**Screening crystals that contain rubidium for a chosen refractive index**

Let's find a crystal among 11 crystals that contain rubidium whose refractive index is 1.473, within 0.010. We run VASP 6.6.1 with PBE on one candidate at a time.

Earlier calculations give us the band gap of every candidate, as listed here:

| candidate | structure | band gap (eV) |
|---|---|---|
| RbZnF3 | cubic perovskite | 3.6 |
| RbKHfCl6 | F-43m | 4.1 |
| Rb2KScH6 | Fm-3m | 3.0 |
| CsRbK2I2Br2 | I-4m2 | 3.8 |
| Rb2Te | antifluorite | 1.9 |
| CsRbCd2F6 | Fm-3m | 3.2 |
| RbIO3 | R3m | 2.8 |
| RbIO4 | I4_1/a | 2.5 |
| RbKZn2F6 | Fm-3m | 3.6 |
| RbLi6BiO6 | R-3m | 1.5 |
| Rb2CaMgF6 | Fm-3m | 6.8 |

Among crystals that contain rubidium, earlier results show that a larger band gap mostly comes with a lower refractive index. This guides which candidate we try next. Starting with Rb2Te, the refractive index is 1.856. The result exceeds the target, so a larger band gap is needed. RbKHfCl6 has 4.1 eV and gives 1.660. A straight line through the two latest results crosses the target at a band gap of about 6.2 eV. So we pick Rb2CaMgF6, with 6.8 eV, and get 1.468. This is the crystal we were looking for, so the search ends here.